We look for a crystal among 9 crystals of space group R3m with an effective electron mass of 0.706 mₑ, to within 0.030 mₑ. Each candidate is calculated separately, using r2SCAN in the unnamed plane-wave code.

For each candidate, the band gap is already available from earlier calculations. The values are as follows.

```
candidate  band gap (eV)
Al4AsP3             1.68
BaSrTi2O6           2.62
B4AsP3              1.24
SrTiO3              2.41
BaTiO3              2.88
In4AsP3             0.68
K2TaNbO6            2.63
Ga4InP5             1.52
MgZnSe2             2.24
```

In earlier results for crystals of space group R3m, the effective electron mass has mostly been larger where the band gap is larger, so the band gap serves as a guide for picking candidates.

First up is MgZnSe2, with a result of 0.164 mₑ. Since the value is too low, we pick BaTiO3, whose band gap is larger at 2.88 eV. The calculation gives 1.288 mₑ. Fitting a straight line to the last two results places the target at a band gap of about 2.55 eV. BaSrTi2O6, at 2.62 eV, is the closest of those left, and its result is 0.931 mₑ. From a straight line through the last two points, the target should lie near a band gap of 2.46 eV. Among the remaining candidates, SrTiO3 (2.41 eV) is closest, and it yields 0.706 mₑ. Since this matches 0.706 mₑ within the tolerance, the search ends with this crystal.